Selection of a crystal by density from crystals that contain chromium

Which of 13 crystals that contain chromium has a density of 9.10 g/cm³, within 0.20 g/cm³? We calculated the density with PBEsol in VASP, one candidate at a time. The following table gives the known mean atomic mass of each candidate.

| candidate | structure | mean atomic mass (u) |
|---|---|---|
| MnCrCoRh | P4/nmm | 67.2 |
| ZrCrN2 | R-3m | 42.8 |
| ScCrO3 | R3c | 29.0 |
| CrMoC | I-4m2 | 53.3 |
| V2CrFe | P4/mmm | 52.4 |
| MgCr4CdSe8 | F-43m | 69.7 |
| Li2CrCoO4 | C2/m | 23.6 |
| CrPbO3 | cubic perovskite | 61.4 |
| K3LiCr2O8 | P-3m1 | 25.4 |
| NbCrS4 | Cmmm | 45.5 |
| Ti2Nb3CrN6 | P3m1 | 42.5 |
| Ta3Nb2CrN6 | P3 | 72.1 |
| CrAl2FeCo4 | R-3m | 49.7 |

For crystals that contain chromium, earlier results indicate that the density is mostly higher where the mean atomic mass is higher. The search made use of this relation.

The calculation for CrAl2FeCo4, taken first, gives 7.39 g/cm³. To raise the result, we selected a crystal with a higher mean atomic mass: CrPbO3, at 61.4 u. Its calculation yields 9.09 g/cm³. This agrees with the target of 9.10 g/cm³ within the tolerance, so this crystal is the one sought, identified after two runs.